Among 11 crystals of two elements, we seek one whose minimum direct gap is 0.6 eV, within 0.1 eV. Calculations with rSCAN in GPAW check the candidates one at a time. The crystal structures were relaxed beforehand with a different method, PBE+D3(BJ).

We already know the mean atomic mass of all candidates. Here it is.

| candidate | structure | mean atomic mass (u) |
|---|---|---|
| InTe | R3m | 121.21 |
| MoS2 | R3m | 53.36 |
| MoS2 | P6_3/mmc | 53.36 |
| WSe2 | P6_3/mmc | 113.93 |
| InSe | R3m | 96.90 |
| BeCl2 | CdI2 type | 26.64 |
| CdCl2 | R-3m | 61.10 |
| HfSe2 | CdI2 type | 112.14 |
| HfS2 | CdI2 type | 80.87 |
| InS | R3m | 73.44 |
| WS2 | R3m | 82.65 |

For crystals of two elements, earlier results point one way. When the mean atomic mass is higher, the minimum direct gap is mostly smaller. That helps decide which candidate to try.

The search begins with MoS2 (R3m). The calculation gives 1.8 eV.

That is too high. So the next crystal should have a higher mean atomic mass. We pick HfS2, with 80.87 u. It gives 2.1 eV.

The rule of thumb fails for HfS2. Its result lies further off. Clearly the mean atomic mass is not the only factor, so the search goes on. To bring the value down, we need a higher mean atomic mass. HfSe2 has 112.14 u and gives 1.7 eV.

The result is above the target. We turn to a crystal with a higher mean atomic mass: InTe, at 121.21 u. Its result is 0.6 eV.

This crystal is the one that was sought, and the search stops.